## Screening films that contain sodium for a target electron affinity

The question was which of these 11 films that contain sodium has an electron affinity of 2.512 eV, give or take 0.100 eV. I ran the candidates one by one with PBE in VASP 6.6.1.

Here is the band gap of each candidate from earlier calculations.

```
candidate       crystal structure    film  band gap (eV)
NaC(110)                 I4_1/acd   7.2 Å          3.359
Na4AgCl5(100)                Immm   8.0 Å          2.528
Na3Sb(0001)              P6_3/mmc   4.8 Å          0.561
Na5Br4Cl(100)              I4/mmm   8.4 Å          3.627
Na4H3F(110)                P4/mmm   9.6 Å          3.443
NaAuO2(100)                  C2/m   6.0 Å          1.109
Na2TeO3(100)                 Pma2  21.2 Å          2.593
NaH(110)                rock salt   3.4 Å          2.856
NaLaSeO(11-20)                R3m   8.0 Å          2.350
Na4SnS4(001)              P-42_1c  10.5 Å          2.062
CsNaF2(11-20)                R-3m   7.6 Å          4.664
```

Earlier results for films that contain sodium show that those with a larger band gap mostly have a smaller electron affinity. I used that to pick the next candidate.

First up was Na4H3F(110). The result was 0.880 eV.

That falls short. A crystal with a smaller band gap should help, so I ran NaAuO2(100), whose band gap is 1.109 eV. It gave 4.554 eV.

From the last two results, a linear estimate suggests a band gap of about 2.406 eV. So I ran NaLaSeO(11-20), whose band gap of 2.350 eV is closest. That gave 2.282 eV.

Drawing a straight line through the last two points gives a band gap of roughly 2.224 eV. Na4SnS4(001), at 2.062 eV, is the nearest one left. It gave 3.814 eV.

I stopped the search after four runs. We were aiming at 2.512 eV, and the crystal did not turn up. From the results and the search rule, its band gap should be between 2.062 eV and 2.350 eV. There is no untried candidate in that range. The nearest result was for NaLaSeO(11-20), at 2.282 eV.